# Finding the biaxial strain in its plane that gives Pt3TeSe3S2 (single layer) the wanted electron affinity

Goal: find the biaxial strain in its plane at which the electron affinity of Pt3TeSe3S2 (single layer) is 4.36 eV, give or take 0.01 eV. The calculations are done with PBEsol in VASP 6.6.1. The available settings are -2, -1, 0, +1 and +2 %, and no others can be run.

Our first run is at 0 %, with a result of 4.31 eV. That is too low, and from one run we cannot tell which way to go, so the second run is at +1 %. It gives 4.36 eV. This is close enough to the target of 4.36 eV, which ends the search after two runs.